## Search for the shear strain between [11-20] and [1-100] that gives AlIn5As3P3 (P3m1) a target minimum direct gap

The shear strain between [11-20] and [1-100] is to be found at which AlIn5As3P3 (P3m1) has a minimum direct gap of 0.98 eV, within 0.01 eV. Calculations are done with HSE06@PBE in GPAW 26.7.0. Relaxation of the structures was done earlier, with PBEsol, a different method. Calculations are possible at 0, +1.8, +3.6 and +5.4 % and at no other setting.

The search begins at +3.6 %, which gives 0.90 eV. The result falls short of the target. To learn the direction, a second run is made at 0 %. It gives 1.04 eV.

A straight line through the two latest results meets the target at about +1.5 %. The setting +1.8 % is taken as nearest and gives 0.98 eV. This is close enough to the target. The search was completed in three runs.